**Search over biaxial strain in the (0001) plane for a chosen strain normal to the plane in Zn4CdS5 (P3m1)**

Question: at which biaxial strain in the (0001) plane does the strain normal to the plane of Zn4CdS5 (P3m1) reach 0.770 %, within 0.100 %? Answered by calculations with SevenNet-l3i5+D3(BJ) in SevenNet. Only the following settings are open for runs: -2, -1, +1 and +2 %.

Initial setting +1 %. Result: -0.734 %. Value too low at this point. Because a crystal that is stretched in a plane usually gets thinner across it, the correction points toward -2 %. Run at -2 %: 1.465 %.

Straight-line estimate: -1.1 %. Next run at the nearest available setting, -1 %. Result 0.732 %. That meets the target 0.770 % within tolerance. Search stopped after three runs.